Target: a bulk modulus of 79 GPa for Mg (hcp), within 2 GPa. Variable: share of Mg replaced by Al. Method: PBEsol in VASP. The available settings are limited to 0, 37.5, 62.5, 87.5 and 100 %.

Starting at 87.5 %, the calculation gives 72 GPa.

This is below the target. To find which way to go, a second run follows at 100 %. It gives 78 GPa. The result lies within tolerance. Total: two runs.